### Selecting from films with (110) faces a crystal with a required density of states near the Fermi level

Out of 12 films with (110) faces, I looked for one with a density of states near the Fermi level of 0.404 states/eV per atom, within 0.050 states/eV per atom. Each candidate was calculated in turn using PBEsol in Quantum ESPRESSO 7.5. The mean nearest-neighbour distance of each candidate is already known from earlier calculations and is listed in the table below.

```
candidate        crystal structure    film  mean nearest-neighbour distance (Å)
NiPdSi2(110)                Pmc2_1   8.8 Å                                 2.30
BaCa(110)                CsCl type  19.6 Å                                 3.93
NiPtSi2(110)                  P4mm   4.6 Å                                 2.33
NiCu(110)                   P4/mmm   5.3 Å                                 2.43
HfTiNbC3(110)                 I4mm   4.5 Å                                 2.14
PtSn4(110)                    Ccce   5.6 Å                                 2.68
CoNiPd2(110)                  Pmmm   6.4 Å                                 2.55
MnFe2NiPt2(110)             P4/mmm   7.6 Å                                 2.51
TiAl(110)                   P4/mmm   8.0 Å                                 2.75
Hf2CN(110)                  P4/mmm   9.1 Å                                 2.20
FeCo2Ni(110)                P4/mmm   3.5 Å                                 2.34
NiIrSi2(110)                  Pmm2   8.9 Å                                 2.33
```

The choice of candidates was guided by earlier results for films with (110) faces, in which a larger mean nearest-neighbour distance is mostly accompanied by a higher density of states near the Fermi level.

First, BaCa(110) was calculated, and the result is 1.672 states/eV per atom.

Since the result is too high, I moved to TiAl(110), whose mean nearest-neighbour distance is smaller at 2.75 Å, and this gives 1.064 states/eV per atom.

The value is above the target, so the next candidate has a smaller mean nearest-neighbour distance. This is HfTiNbC3(110) (2.14 Å), which gives 0.315 states/eV per atom.

The last two results give a linear estimate of about 2.21 Å for the mean nearest-neighbour distance. Among those left, Hf2CN(110) comes nearest at 2.20 Å, and its result is 0.185 states/eV per atom.

Hf2CN(110) gives a result further from the target, which goes against the rule of thumb and shows that the mean nearest-neighbour distance is not all that counts. The search continues below. Since the result is too low, I moved to NiCu(110), whose mean nearest-neighbour distance is larger at 2.43 Å, and this gives 1.171 states/eV per atom.

Based on a straight line through the last two results, the mean nearest-neighbour distance needed is about 2.25 Å. The closest remaining candidate is NiPdSi2(110) (2.30 Å), giving 0.382 states/eV per atom.

This lies close enough to the target of 0.404 states/eV per atom, so the search ended with this crystal after six runs.